The task: find one of 13 elemental crystals whose longitudinal speed of sound is 5.00 km/s, within 0.20 km/s. We calculate candidates one by one with PET-MAD-S 1.6 in UPET. We already know the volume per atom of every candidate from earlier calculations. Here they are.

```
candidate  structure  volume per atom (Å³)
Cu               hcp                 11.45
Sc               fcc                 25.38
Al               fcc                 15.93
V                bcc                 13.47
Li              R-3m                 21.08
Al          P6_3/mmc                 15.99
W                bcc                 15.94
Au               fcc                 17.82
Cr               bcc                 11.44
Ba               bcc                 62.97
Sb              R-3m                 31.70
As             Pm-3m                 19.96
Ag               fcc                 17.46
```

Earlier results for elemental crystals show that those with a larger volume per atom mostly have a lower longitudinal speed of sound. We use this to guide the choice.

The first candidate is Sb. Its longitudinal speed of sound comes out as 3.14 km/s. Below the target. Next comes Al (fcc), with a smaller volume per atom of 15.93 Å³. It gives 6.67 km/s. The last two results give a linear estimate: a volume per atom of about 23.39 Å³. We take Sc, at 25.38 Å³, as the nearest remaining candidate. It gives 4.95 km/s. Sc gives 4.95 km/s, which meets the target of 5.00 km/s. We stop after three runs.